Objective: find the pressure at which the density of K3W4O12 (Im-3m) reaches 7.51 g/cm³ within 0.02 g/cm³. Each run is a PBEsol calculation in the unnamed code. Runs are available only at the following settings: 0, 4, 8, 12 and 16 GPa.

First run: setting 0 GPa, result 7.39 g/cm³.
The current result is too low. It is known that pressure raises the density. Accordingly, 8 GPa is chosen next. Result: 7.63 g/cm³.
A straight line through the last two runs reaches the target at about 4.0 GPa. The nearest available setting is 4 GPa, which gives 7.51 g/cm³.
The result agrees with the target of 7.51 g/cm³ within the tolerance. The search is complete after three runs.